At which biaxial strain in the (001) plane does the volume per atom of Zr4Ti3N7 (C2/m) reach 10.65 Å³, within 0.03 Å³? I answer this with PBEsol calculations in VASP 6.6.1. Calculations can be run at -2, -1, 0, +1 and +2 %, but not at values in between or beyond these.

I start at +1 %, which gives 10.92 Å³.

At this point the result was too high. It is known that stretching a crystal usually gives it more volume, so the next run used -1 % and gave 10.64 Å³. The search is complete after two runs, as the result falls within the tolerance.